Strain along [010] under uniaxial stress as a control on the density of PtRu7 (Fmm2)

This section traces a search for the strain along [010] under uniaxial stress at which the density of PtRu7 (Fmm2) equals 13.47 g/cm³, within 0.01 g/cm³, based on r2SCAN calculations performed in VASP 6.6.1. No settings other than -2, -1, 0, +1 and +2 % were considered in the runs.

Starting at 0 %, the result is 13.63 g/cm³. The current value is too high, and the physics offers a clear guide here: stretching a crystal usually lowers its density. Following this, the search turns to +1 %, where the value is 13.56 g/cm³. A straight line through the last two runs reaches the target at about +2.3 %. The nearest available setting is +2 %, which gives 13.48 g/cm³. That result is close enough to the target, so no further runs are needed. In total the search took three runs.